## Searching films with (0001) faces for a given ionisation energy

The candidates are 16 films with (0001) faces. The goal is an ionisation energy of 4.7 eV, within 0.2 eV. Each candidate is calculated separately with HSE06 in VASP. The calculations start from structures that had already been relaxed with PBE. Earlier calculations provide the starting data. The table lists the band gap for each candidate.

\begin{tabular}{lrrr}
\hline
candidate & crystal structure & film & band gap (eV) \\
\hline
SiO2(0001) & P3\_221 & 9.2 Å & 5.2 \\
In2S3(0001) & R-3c & 11.9 Å & 1.7 \\
Sn3N4(0001) & P6\_3/m & 8.7 Å & 0.9 \\
GeO2(0001) & P3\_221 & 5.8 Å & 3.5 \\
B6P(0001) & R-3m & 7.9 Å & 2.2 \\
Te(0001) & P3\_121 & 6.0 Å & 0.7 \\
Rh2O3(0001) & R-3c & 9.4 Å & 1.9 \\
Cu3AgO2(0001) & R-3m & 9.2 Å & 2.1 \\
Li3Bi(0001) & P6\_3/mmc & 8.5 Å & 1.4 \\
Si3N4(0001) & P6\_3/m & 5.9 Å & 3.6 \\
Ge3N4(0001) & P6\_3/m & 6.2 Å & 2.2 \\
MgO(0001) & P6\_3/mmc & 10.6 Å & 4.8 \\
AlP(0001) & R-3m & 6.6 Å & 3.0 \\
Ge3Br(0001) & – & 10 Å, H-capped, Br at the surface & 0.6 \\
K3P(0001) & P6\_3/mmc & 5.1 Å & 0.7 \\
Ge(0001) & P6\_3/mmc & 16.8 Å, H-capped & 0.5 \\
\hline
\end{tabular}

Among films with (0001) faces, a larger band gap mostly goes with a higher ionisation energy. The search uses this to choose the next candidate.

The first calculation is for Si3N4(0001). The ionisation energy is 7.0 eV.

Since the value is too high, the next crystal needs a smaller band gap. In2S3(0001) has a band gap of 1.7 eV. Its calculated value is 7.4 eV.

The result for In2S3(0001) does not follow the rule of thumb. It lies further from the target. Other factors besides the band gap matter. Since the value is too high, the next crystal needs a smaller band gap. Ge(0001) has a band gap of 0.5 eV. Its calculated value is 4.6 eV.

This crystal is the one that was looked for. The search ends here.